### Adjusting the biaxial strain in the (11-20) plane until WO3 (P6/mmm) has the required strain normal to the plane

Goal: find the biaxial strain in the (11-20) plane at which WO3 (P6/mmm) has a strain normal to the plane of 0.45 % (±0.08 %). All runs used HSE06 in the unnamed plane-wave code. Runs are only available at -2.4, -1.2, +1.2 and +2.4 %.

I started at +1.2 % and got -0.38 %.

The value is too low, and since a crystal that is stretched in a plane usually gets thinner across it, the next run uses -1.2 %. It gives 0.41 %.

That meets the target of 0.45 % within the tolerance, so no further runs are needed.